I search for the strain along [110] under uniaxial stress that brings the minimum optical phonon frequency of GaAs (zinc blende) to 272.6 cm⁻¹ ± 0.2 cm⁻¹, calculating with LDA in CP2K. I can run calculations only at the following settings: -2.4, -1.2, +1.2 and +2.4 %.

At +1.2 %, the result is 268.1 cm⁻¹.
This is too low. A single run does not tell me the direction, so I add a run at −1.2 % and get 272.5 cm⁻¹.
This result lies within the tolerance of the target, and I stop after two runs.